This section follows a search among 10 crystals that contain cadmium for an effective electron mass of 0.13 mₑ, within 0.01 mₑ, in which the candidates are calculated one at a time with PBEsol in Quantum ESPRESSO.

For each of the candidates, the minimum direct gap has been determined in previous calculations. The values are as follows.

```
candidate           minimum direct gap (eV)
Zn4CdSe3S2 (I-4m2)                    1.184
Cd5Te4Se (R3m)                        0.331
Mg3Zn2CdS6 (P3m1)                     1.890
CdP2O6 (P-31m)                        4.567
MgCd2Te3 (I-4m2)                      1.138
Cd2HgF6 (Immm)                        1.799
Zn4CdS5 (I-4m2)                       1.710
Cd6Te5Se (Cm)                         0.498
MgCdSn2O6 (R3)                        1.814
MgCd2Te2Se (P3m1)                     0.827
```

Earlier results for crystals that contain cadmium show that those with a larger minimum direct gap mostly have a larger effective electron mass as well, and this guides the choice among the candidates. For the first candidate, MgCdSn2O6, the effective electron mass is found to be 0.23 mₑ. Since the result exceeds the target, we turn to a smaller minimum direct gap and take MgCd2Te2Se, with 0.827 eV, which gives 0.09 mₑ. A linear estimate through the last two points gives a minimum direct gap of about 1.109 eV for the target. The remaining candidate closest to this is MgCd2Te3, with 1.138 eV, and the calculation gives 0.10 mₑ. Since the result falls short of the target, we turn to a larger minimum direct gap and take Zn4CdS5, with 1.710 eV, which gives 0.16 mₑ. On a linear estimate from the last two results, the target corresponds to a minimum direct gap of roughly 1.424 eV. The closest remaining candidate is Zn4CdSe3S2, at 1.184 eV, which yields 0.11 mₑ. With the value of 0.11 mₑ for Zn4CdSe3S2 as the nearest result, the search has reached its end. What has been computed so far, read together with the rule that shaped the search, requires a minimum direct gap between 1.184 eV and 1.710 eV. Among the candidates still untried, none has a minimum direct gap in that range.